We have 13 crystals of space group P-3m1 and want one with a minimum optical phonon frequency of 83 cm⁻¹, allowing 5 cm⁻¹. Calculations with PBEsol in the unnamed code are made for one candidate at a time. Below is the bulk modulus of each candidate, taken from earlier calculations.

```
candidate   bulk modulus (GPa)
Ti2TaC2N                   300
ZrMo3N4                    340
CuAu5Sn6                    91
Al3Ni2Rh                   184
Zr2VC3                     258
Rb2PdC2                     35
Na2PdC2                     49
SrSi2Sn2                    45
K2PdC2                      38
KTiS2                       62
AlCu2Pt                    174
InAuPd2Sn2                  83
TaNbC2                     302
```

Among crystals of space group P-3m1, a higher bulk modulus has mostly gone together with a higher minimum optical phonon frequency in earlier results, and this guides our choice. We begin with Na2PdC2, for which the calculation gives 89 cm⁻¹. This is too high, so we turn to a crystal with a lower bulk modulus: Rb2PdC2, whose bulk modulus is 35 GPa. It gives 38 cm⁻¹. The result is below the target. We therefore try SrSi2Sn2, with a higher bulk modulus of 45 GPa, and obtain 86 cm⁻¹. This value is within the tolerance, so this crystal is the one we wanted.